Crystals of space group Cm: search for a given formation energy

Goal: find among 12 crystals of space group Cm a crystal whose formation energy is -0.8636 eV/atom, within 0.0300 eV/atom. Each candidate was calculated separately with PBE+D3(BJ) in VASP. The table below lists the volume per atom of each candidate, taken from earlier calculations.

| candidate | volume per atom (Å³) |
|---|---|
| Sn5Se3S7 | 23.5 |
| Pt4Te3Se4S | 21.2 |
| Ga4Te2SeS | 26.4 |
| Bi3Sb3Te6SeS2 | 30.0 |
| Bi2Sb2As3Br3 | 28.2 |
| MoSnS4 | 19.6 |
| TiWSe2S2 | 18.9 |
| InBiSb4Te9 | 31.6 |
| Ta2PdSe3S3 | 20.0 |
| ZrTiSn3Se10 | 24.4 |
| Bi2Sb2Te2Se3S | 28.7 |
| Mo4TeSe4S3 | 19.4 |

Earlier results had shown that, for crystals of space group Cm, the volume per atom and formation energy mostly rise together, a larger volume per atom going with a higher formation energy. This informed the choice.

The search began with Ga4Te2SeS. Its formation energy was -0.4475 eV/atom. Since the result was too high, we chose Mo4TeSe4S3, with a smaller volume per atom (19.4 Å³). Its result was -0.7374 eV/atom. The value was above the target. We moved to a smaller volume per atom and took TiWSe2S2 (18.9 Å³), which gave -0.8967 eV/atom. After three runs, the search was stopped. The earlier results and the search rule pointed to a volume per atom between 18.9 Å³ and 19.4 Å³ for a target of -0.8636 eV/atom. No untried candidate lay in that interval, and the nearest value found was -0.8967 eV/atom, for TiWSe2S2.